This entry follows a search through 12 crystals that contain magnesium for a bulk modulus of 134.4 GPa, within 6.0 GPa. Each candidate is calculated in turn with r2SCAN, using the unnamed code.

Here is the formation energy for each candidate, taken from earlier calculations.

```
candidate     structure  formation energy (eV/atom)
MgWN2          P6_3/mmc                     -1.0751
Mg2Ge      antifluorite                     -0.3513
KMgBi            P4/nmm                     -0.6256
MgZn3C4N8          R-3m                     -0.2876
Mg2SiGeO6            R3                     -2.6445
MgSnN2             P3m1                     -0.3715
MgTe          NiAs type                     -1.0028
Mg6TeSe5           P3m1                     -1.3894
MgHf2ZnO6            R3                     -3.1185
MgZnIn4O8         F-43m                     -1.9441
MgZnO2           Pmc2_1                     -2.2513
YMgGaSnN4            Pm                     -0.7467
```

Among crystals that contain magnesium, a higher formation energy has mostly gone with a lower bulk modulus in earlier results, and the search uses that as a guide.

First up is MgTe. Its bulk modulus comes out at 50.2 GPa.

Too low. We move to a lower formation energy and try MgZnO2 (-2.2513 eV/atom), which gives 136.8 GPa.

This crystal is the one we were after, and the search ends.